At what biaxial strain in the (001) plane does the volume per atom of LiInCd2Se4 (I-42m) come to 26.447 Å³, within 0.050 Å³? To find out, we ran PBEsol calculations in VASP at several settings. Only the settings -3, -1.5, 0, +1.5 and +3 % are available for runs, so the search is limited to these.

The search begins at 0 %, where the value is 27.062 Å³. Our current value is too high. Physics points the way here: stretching a crystal usually gives it more volume. Following that, we moved to -1.5 % and obtained 26.777 Å³. Drawing a straight line through the last two results puts the target near -3.2 %, so we run at -3 %, the closest setting available, and get 26.460 Å³. This lies within the tolerance of the target, so the search ends here, after three runs.